Goal: a volume per atom of 14.808 Å³ for LaCo5 (P6/mmm), within 0.020 Å³, by varying the biaxial strain in the (0001) plane. All runs use MACE-MPA-0 in MACE 0.3.16. Runs are possible only at -0.75, 0, +0.75 and +1.5 %.

The search starts at 0 % with a result of 14.589 Å³. So far the value is too low. Given that stretching a crystal usually gives it more volume, +1.5 % is run next and produces 14.819 Å³. The tolerance is met, which completes the search after two runs.